This search goes through 14 films that contain bismuth to find one with a band gap of 0.97 eV, within 0.07 eV. The band gap is calculated with PBE in GPAW, one candidate at a time. The table below collects the mean nearest-neighbour distance for all candidates, known from earlier calculations.

| candidate | crystal structure | film | mean nearest-neighbour distance (Å) |
|---|---|---|---|
| BiVO4(110) | I4_1/amd | 10.5 Å | 1.82 |
| GaInBi2(001) | P4_2/nmc | 14.8 Å | 3.03 |
| AuBiSb(111) | – | 8 Å, Sb at the surface | 3.01 |
| Sr3Ca6BiSb2P3(110) | – | 9 Å, Sb at the surface | 2.92 |
| Rb3Bi(0001) | P6_3/mmc | 5.8 Å | 3.87 |
| Ni3Bi2As4(111) | – | 10 Å, Bi at the surface | 2.55 |
| Bi2SeO2(101) | I4/mmm | 3.7 Å | 2.29 |
| Bi2TeO2(101) | I4/mmm | 11.5 Å | 2.42 |
| NaBiTe2(11-20) | R-3m | 9.0 Å | 2.99 |
| NaBi(110) | P4/mmm | 12.2 Å | 3.37 |
| In2Bi(11-20) | P6_3/mmc | 8.3 Å | 3.19 |
| BiSbTe2S(010) | C2/m | 4.2 Å | 2.65 |
| BiSbSe3(100) | Pnma | 17.4 Å | 2.72 |
| Li3Bi(0001) | P6_3/mmc | 8.5 Å | 2.73 |

For films that contain bismuth, earlier results show a common pattern: when the mean nearest-neighbour distance is larger, the band gap is mostly smaller. Let's use that to pick candidates. The first candidate is Rb3Bi(0001), and its band gap comes out as 0.16 eV. That falls short, so the next candidate is NaBi(110), with a smaller mean nearest-neighbour distance of 3.37 Å. Its result is 0.00 eV. This time the rule of thumb did not hold: NaBi(110) took us further from the target. Clearly the mean nearest-neighbour distance is not the only factor, so we go on. Because the result is too low, we choose Li3Bi(0001), whose mean nearest-neighbour distance of 2.73 Å is smaller. Its result is 0.97 eV. This is the crystal we were looking for, so the search is finished.